# The density of NiS (NiAs type) as a function of biaxial strain in the (0001) plane

We search for the biaxial strain in the (0001) plane that brings the density of NiS (NiAs type) to 5.85 g/cm³ within 0.01 g/cm³, using PBEsol in VASP. Runs are available at -1, 0, +1 and +2 % and at no other setting.

The search begins at 0 %, which gives 5.91 g/cm³. The value so far is too high. Since stretching a crystal usually lowers its density, the search moves to +2 %, which gives 5.78 g/cm³. Drawing a straight line through the last two results places the target near +0.9 %. We take +1 %, the nearest setting we can use, and obtain 5.85 g/cm³. This is within the tolerance, so the search ends.